Using PET-OMat-S+D3(BJ) in UPET, we go through 10 crystals of space group R3m that contain nitrogen one at a time, looking for a volume per atom of 16.7 Å³ within 0.2 Å³. We start from the known mean atomic mass of each candidate:

| candidate | mean atomic mass (u) |
|---|---|
| GaAlN2 | 31.18 |
| Y2ScAlN4 | 38.22 |
| InAlN2 | 42.45 |
| YScIn2N4 | 52.44 |
| ZnCdBrN | 67.93 |
| Y2Sc3In2N7 | 45.74 |
| Zn2NCl | 45.05 |
| Y2ScInN4 | 49.20 |
| Y2ScGaN4 | 43.56 |
| Sc4Al2GaN7 | 28.68 |

For crystals of space group R3m that contain nitrogen, earlier results suggest a simple rule: a higher mean atomic mass mostly means a larger volume per atom. We follow it here.

Our first calculation, for YScIn2N4, gives 12.7 Å³. Below the target, so we choose ZnCdBrN, whose mean atomic mass of 67.93 u is higher, and obtain 16.6 Å³. That is within the tolerance, so the search is over.